**Searching among crystals of four elements for a prescribed band gap**

The question is which of 11 crystals of four elements has a band gap of 2.04 eV, to within 0.08 eV. The band gap is calculated for one candidate at a time with CP2K at the PBEsol level. From earlier work, the formation energy is available for each of the candidates, and is collected in the following table.

\begin{tabular}{lrr}
\hline
candidate & structure & formation energy (eV/atom) \\
\hline
ZnAg2SnTe4 & Ama2 & -0.201 \\
NaLaTi2O6 & I-42m & -3.107 \\
TaSi5SnC5 & P3m1 & 0.257 \\
TaPb2BiO6 & R-3 & -1.845 \\
Li2TaNbO6 & C2/c & -2.677 \\
ScGaIn4N6 & C2/m & -0.210 \\
BiSbP2O10 & P-1 & -1.509 \\
Li12Ga4SO11 & Amm2 & -1.732 \\
MnAl2RePb2 & P-4m2 & 0.248 \\
TiAl3Ni3W & R3m & -0.303 \\
HfRuPb2O6 & I4mm & -1.869 \\
\hline
\end{tabular}

The choice is guided by earlier results for crystals of four elements, in which the band gap is mostly smaller where the formation energy is higher.

Starting with ScGaIn4N6, one obtains a band gap of 0.41 eV. The value lies below the target, and Li12Ga4SO11, whose formation energy of -1.732 eV/atom is lower, is tried next. The result is 1.75 eV. Joining the last two results by a straight line suggests a formation energy near -2.061 eV/atom. Among those left, HfRuPb2O6 (-1.869 eV/atom) is the nearest and gives 0.00 eV. That HfRuPb2O6 moves the result away from the target indicates that the formation energy is only a partial guide. The search is continued. As the result falls short of the target, the next candidate should have a lower formation energy. NaLaTi2O6, with -3.107 eV/atom, yields 2.01 eV. The target of 2.04 eV is matched to within the tolerance, and the search among the crystals stops here.